The density of states near the Fermi level of films that contain titanium: selecting a candidate with a desired value

Among 15 films that contain titanium, a crystal is sought with a density of states near the Fermi level of 1.2 states/eV per atom, within a tolerance of 0.1 states/eV per atom. The density of states near the Fermi level of each candidate is calculated in turn with PBE, using Quantum ESPRESSO 7.5.

Earlier calculations provide the mean nearest-neighbour distance for every candidate, as given in the following table.

```
candidate      crystal structure                    film  mean nearest-neighbour distance (Å)
Zr3Ti2C5(010)               C2/m                   6.9 Å                                 2.21
TiMo4(110)                  I4/m                   5.0 Å                                 2.53
TiTaV3(110)                    –  8 Å, Ti at the surface                                 2.52
TiVC2(11-20)                R-3m                   6.0 Å                                 1.98
TiTa2W3(100)                P2/m                   5.6 Å                                 2.61
TiNbP2(100)                 Imm2                   5.0 Å                                 2.41
Ti6CN5(010)                 C2/m                  13.6 Å                                 2.07
TiCu(100)                   Pnma                   5.2 Å                                 2.57
TiPt2Mo(100)                   –  9 Å, Ti at the surface                                 2.71
ZrTi2N3(010)                Immm                   4.4 Å                                 2.10
ZrTiSi2(100)              Pmn2_1                   7.5 Å                                 2.51
Zr3Ti2N5(100)               C2/m                  14.2 Å                                 2.13
TiCu2Mo(100)              Pmn2_1                   8.8 Å                                 2.51
TiMoC(11-20)                P3m1                   6.0 Å                                 2.05
TiAlNiRu(110)               P4mm                   6.5 Å                                 2.52
```

Earlier results for films that contain titanium show that those with a larger mean nearest-neighbour distance mostly have a higher density of states near the Fermi level, and this guides the choice of candidates.

For ZrTi2N3(010), the first candidate, the calculation yields 0.5 states/eV per atom. To raise the result, the search moves to a larger mean nearest-neighbour distance, selecting TiCu2Mo(100) (2.51 Å). The value obtained is 0.9 states/eV per atom. Being too low, this value points to a crystal with a larger mean nearest-neighbour distance. TiPt2Mo(100), with 2.71 Å, is calculated next and gives 1.2 states/eV per atom. With this value, the crystal meets the target of 1.2 states/eV per atom and the search is complete after three runs.